## A target longitudinal speed of sound among crystals of three elements

We're looking among 12 crystals of three elements for one with a longitudinal speed of sound of 8.6 km/s, give or take 0.2 km/s. Each candidate is calculated with GFN1-xTB in tblite 0.8.0, one after the other.

Each candidate's volume per atom is already known from earlier calculations, and the table shows them.

<table>
<tr><th>candidate</th><th>volume per atom (Å³)</th></tr>
<tr><td>Al4InP5 (R3m)</td><td>22.475</td></tr>
<tr><td>MgGa2O4 (R3m)</td><td>10.820</td></tr>
<tr><td>Ga4InAs5 (I-4)</td><td>24.214</td></tr>
<tr><td>SiGe4Sn (P3m1)</td><td>25.117</td></tr>
<tr><td>GeSnC8 (R3m)</td><td>8.371</td></tr>
<tr><td>TiGa3N4 (Pm-3m)</td><td>9.959</td></tr>
<tr><td>Si6Ge5Sn (Cm)</td><td>23.622</td></tr>
<tr><td>ScGa3O6 (R32)</td><td>10.137</td></tr>
<tr><td>Si2Ge3Sn (I-4m2)</td><td>24.536</td></tr>
<tr><td>Si4SnC5 (Imm2)</td><td>11.608</td></tr>
<tr><td>Si5Ge5Sn2 (P3m1)</td><td>24.531</td></tr>
<tr><td>Al4AsP3 (Amm2)</td><td>21.445</td></tr>
</table>

Earlier results for crystals of three elements show that those with a larger volume per atom mostly have a lower longitudinal speed of sound. That gives us a way to choose the next candidate.

1. The first candidate is Ga4InAs5, which gives 4.3 km/s.
2. Since that's too low, we look for a smaller volume per atom. For GeSnC8 the volume per atom is 8.371 Å³, and the result is 8.7 km/s.

That meets the target of 8.6 km/s within the tolerance, so this crystal is the answer. The search took two runs.